### The thickness of a film with (10-10) faces required for a target surface energy in TaSiC2 (P6_3mc)

To locate the thickness of a film with (10-10) faces that brings the surface energy of TaSiC2 (P6_3mc) to 1.53 J/m² (tolerance 0.01 J/m²), we carried out a series of PBE calculations with Quantum ESPRESSO 7.5. Calculations are available only at the following settings: 5.6, 8.4, 11.1 and 13.9 Å.

We began at 13.9 Å, which yields 1.50 J/m². A value below the target at the limiting setting restricted the search to the settings on the opposite side. Accordingly, 11.1 Å was chosen for the second run, and it gave 1.53 J/m². The result is within the tolerance, so no further runs were required.